Tuning the mean nearest-neighbour distance of InN (wurtzite) by share of In replaced by Ga

The target is a mean nearest-neighbour distance of 2.0022 Å for InN (wurtzite), with an accepted deviation of 0.0100 Å. The required share of In replaced by Ga is found from a series of PBEsol calculations in VASP. Only the settings 0, 16.7, 50, 83.3 and 100 % are available for runs.

The search is started at 16.7 %, where 2.0673 Å is found. As the value exceeds the target and the direction of change is not yet known, a further run at 0 % is carried out. It yields 2.1572 Å. To reverse the last change, which led away from the target, the next run is placed at 50 %. The result is 1.9962 Å. The target is thereby met within the tolerance, so no further runs are made.